We looked for the share of Al replaced by Y at which the volume per atom of Al2O3 (R-3c) comes to 8.275 Å³, give or take 0.300 Å³. All runs were done with r2SCAN+D3(BJ)-ATM in the unnamed code. We only have calculations at 0, 25, 50, 75 and 100 %, so those are the settings to choose from.

Starting at 100 %, we get 14.468 Å³. An extreme setting was tried first. The value there is too high. Only one direction is left open. Setting 75 % is run next. It yields 12.525 Å³. Drawing a straight line through the last two results puts the target near 20 %. The nearest setting we can use is 25 %, with a result of 9.537 Å³. A straight line through the last two runs reaches the target at about 4 %. The nearest available setting is 0 %, which gives 8.448 Å³. That is within the tolerance, so the search stops here.